# NbAlO4 (P-4m2): adjusting the pressure to reach a set maximum zone-centre phonon frequency without LO shift

Suppose we need NbAlO4 (P-4m2) with a maximum zone-centre phonon frequency without LO shift of 752.43 cm⁻¹, within 4.00 cm⁻¹. Which pressure achieves this? Calculations with PBE in VASP will tell. Calculations are available only at the following settings: 0, 5, 10 and 20 GPa.

At 0 GPa, the first result is 708.85 cm⁻¹. Our first choice was an extreme setting, and it produced a value that is too low. Only one side of the range is left to search. Running 10 GPa gives 754.50 cm⁻¹. Since this result is within the tolerance of the target, no further run is needed. An interpolated estimate for exactly 752.43 cm⁻¹ is about 9.55 GPa.